Which of the point defects in crystals that contain silicon has the gap between filled and empty levels we want?

I look among 12 point defects in crystals that contain silicon for one with a gap between filled and empty levels of 1.879 eV, within 0.200 eV. Each candidate is calculated separately with HSE06 in the unnamed plane-wave code. Before starting, I list the distance to the site's neighbours of the candidates, which earlier calculations have already provided.

| candidate | crystal structure | defect | mean distance to neighbours (Å) |
|---|---|---|---|
| SiB3 | Imma | Sn-doped, cell of 32 atoms | 2.170 |
| SiO2 | I-42d | 25% Bi | 2.097 |
| CaSiO3 | cubic perovskite | S-doped, cell of 40 atoms | 2.095 |
| BeSiN2 | Pna2_1 | Se-doped, cell of 64 atoms | 2.149 |
| BaSi2 | P4_332 | Ga-doped, cell of 24 atoms | 2.507 |
| CdSiP2 | I-42d | 10% Ga | 2.437 |
| Ba2SiTe4 | P2_1/m | La-doped, cell of 28 atoms | 3.373 |
| Si3N4 | P31c | Li-doped, cell of 56 atoms | 1.921 |
| SiS2 | I-42d | Ga-doped, cell of 24 atoms | 2.280 |
| Y2Si2O7 | C2/m | 16.7% Sc | 2.129 |
| Si2N2O | Cmc2_1 | 8.33% Sb | 2.426 |
| CdSiSnO5 | C2/c | Ga-doped, cell of 32 atoms | 1.829 |

Among point defects in crystals that contain silicon, earlier results show that a larger distance to the site's neighbours mostly comes with a smaller gap between filled and empty levels. So I use the distance to the site's neighbours to decide which candidate to try. The first candidate is S-doped CaSiO3, and its gap between filled and empty levels comes out as 4.320 eV. I need a lower value, so I go to a crystal with a larger distance to the site's neighbours. For Ga-doped BaSi2, with 2.507 Å, I get 0.000 eV. From a linear estimate through the last two results, I expect the target near a distance to the site's neighbours of 2.328 Å. The closest remaining candidate is Ga-doped SiS2, at 2.280 Å. It yields 0.051 eV. This is too low, so I take a crystal with a smaller distance to the site's neighbours next: SiO2 with 25% Bi, whose distance to the site's neighbours is 2.097 Å. It gives 1.843 eV. This is the crystal I was after, which ends the search.